This search looks among 11 crystals of space group P4/mmm for an elastic constant C13 of 100.90 GPa within 4.00 GPa. Each candidate is calculated in turn with PBEsol in VASP. Each candidate's volume per atom, taken from earlier calculations, appears in the following table.

| candidate | volume per atom (Å³) |
|---|---|
| TaMo3 | 15.847 |
| HfVN2 | 10.119 |
| Al2Rh | 16.569 |
| MgHgS2 | 19.203 |
| AlCuIr2 | 13.038 |
| BaCaZr2O6 | 14.199 |
| CdPd | 16.581 |
| CsN3 | 22.027 |
| CdSnO2 | 14.462 |
| Al2RhRu | 13.118 |
| TiTaAl2 | 15.975 |

For crystals of space group P4/mmm, earlier results indicate that elastic constant C13 mostly falls where volume per atom is larger. The search uses this to pick candidates. The search begins with Al2Rh, which gives 77.74 GPa. Too low. Next is TaMo3, whose volume per atom of 15.847 Å³ is smaller, with a result of 164.33 GPa. Since the result is above the target, TiTaAl2 is chosen next for its larger volume per atom of 15.975 Å³. Its result is 99.17 GPa. This crystal is the one that was looked for, and the search ends here.